Target: a volume per atom of 33.184 Å³ for Bi2Te3 (R-3m), with a tolerance of 0.050 Å³. The setting to vary is the biaxial strain in the (0001) plane, and the calculations use PBE+D3(BJ) in the unnamed plane-wave code. Only the settings -1.6, -0.8, 0, +0.8 and +1.6 % are available, so the search is limited to these values.

The first run, at 0 %, gives 33.642 Å³.

The current value is too high. From physics, stretching a crystal usually gives it more volume. That points us to -0.8 %, and the run gives 33.433 Å³.

From the last two runs, a linear estimate points to -1.75 %. Rounding to the nearest available setting, we run at -1.6 % and obtain 33.173 Å³.

The result matches the target within the tolerance, so we stop here.

Below is the full list of runs, kept in the order in which they were done.

| strain (%) | volume per atom (Å³) |
|---|---|
| 0 | 33.642 |
| -0.8 | 33.433 |
| -1.6 | 33.173 |